This search runs through 9 crystals of space group P-43m that contain germanium, one PBEsol calculation in the unnamed plane-wave code at a time, until a bulk modulus of 73.8 GPa, within 4.0 GPa, turns up. The table below shows the volume per atom of every candidate, taken from earlier calculations.

```
candidate    volume per atom (Å³)
ZrTi3Ni4Ge4                 15.07
SiGe4Sn3                    26.55
Hf4PdPt3Ge4                 18.91
Pt4Si3Ge5                   17.23
Ti4PdPt3Ge4                 17.21
Pt4Si5Ge3                   16.68
SiGe7                       22.42
Ti4Ni3PtGe4                 15.30
Zr4PdPt3Ge4                 19.13
```

Earlier results for crystals of space group P-43m that contain germanium show that those with a larger volume per atom mostly have a lower bulk modulus. This trend guides the choice of candidates.

The search starts with ZrTi3Ni4Ge4. Its bulk modulus is 157.6 GPa. That is too high, so we pick a crystal with a larger volume per atom: SiGe7, with 22.42 Å³. It gives 71.0 GPa. With that, the search finds its crystal and ends.